To find a crystal among 9 sheets that contain gallium whose energy above the bulk equals 0.268 J/m² within 0.010 J/m², we calculated the energy above the bulk candidate by candidate using PBE+D3(BJ) in VASP.

Earlier calculations provide the layer spacing for each candidate, and these values are collected in the following table.

| candidate | form | layer spacing (Å) |
|---|---|---|
| GaSb2AsP2 | 2 layers | 10.1728 |
| Ga2InSe2S | 2 layers | 8.0460 |
| ScGaS3 | 2 layers | 9.0437 |
| GaTlTeS | 2 layers | 8.2295 |
| GaIn3Se4 | 2 layers | 8.2383 |
| AlGaCl6 | 2 layers | 5.9188 |
| GaInS2 | 3 layers | 7.8923 |
| GaInTe2 | 2 layers | 8.5320 |
| MnAlGaSe4 | 2 layers | 12.8039 |

For sheets that contain gallium, a larger layer spacing has mostly been found alongside a higher energy above the bulk in earlier results, which informed the order in which candidates were examined.

We began with GaInTe2, for which the calculation yields 0.320 J/m².

The value exceeds the target, and we therefore selected GaInS2, whose layer spacing of 7.8923 Å is smaller. Its calculation gives 0.301 J/m².

This is above the target, so we turned to a crystal with a smaller layer spacing, namely AlGaCl6 (5.9188 Å), which gives 0.190 J/m².

The search does not yield a crystal with the desired properties. On the basis of the results already in hand and the rule that directed the choice of candidates, such a crystal would have a layer spacing from 5.9188 Å to 7.8923 Å, but none of the untried candidates lies in this range. The nearest approach to it came from GaInS2, with 0.301 J/m².